The goal is to find, among 9 crystals with the zinc-blende structure that contain arsenic, one with a formation energy of -1.0753 eV/atom ± 0.0400 eV/atom. Each candidate is calculated with PBE in VASP 6.6.1. Previous calculations provide the volume per atom of every candidate, as listed below.

```
candidate,volume per atom (Å³)
LaAs,39.440
NiAs,18.577
BAs,13.967
InAs,29.645
TiAs,23.949
CdAs,28.921
ErAs,34.039
GaAs,23.767
AlAs,23.544
```

For crystals with the zinc-blende structure that contain arsenic, earlier results link a larger volume per atom to a lower formation energy in most cases. This trend guides which candidate is tried next.

1. The first candidate is AlAs, with a formation energy of -0.4883 eV/atom.
2. The result is above the target. We move to a larger volume per atom and try ErAs (34.039 Å³), which gives -0.8488 eV/atom.
3. Too high. The next candidate, LaAs, has a larger volume per atom of 39.440 Å³ and gives -1.0865 eV/atom.

It is the crystal that was looked for, found after three runs.